### Finding the thickness of a film with (10-10) faces at which AlN (wurtzite) reaches a target electron affinity

Calculations with PBE+rVV10L in VASP are used to find the thickness of a film with (10-10) faces at which the electron affinity of AlN (wurtzite) equals 3.245 eV within 0.008 eV. Geometries come from a prior relaxation with PBE. Only the settings 5.4, 8.1, 10.8 and 13.6 Å are available for calculation, and no values in between can be run.

First, 10.8 Å: the run gives 3.161 eV.
The value is too low. One run gives no direction, so the next run is at 13.6 Å, giving 3.101 eV.
Wrong direction. Going to the other side, at 8.1 Å, the result is 3.246 eV.
That result is within the tolerance, and the search stops after three runs.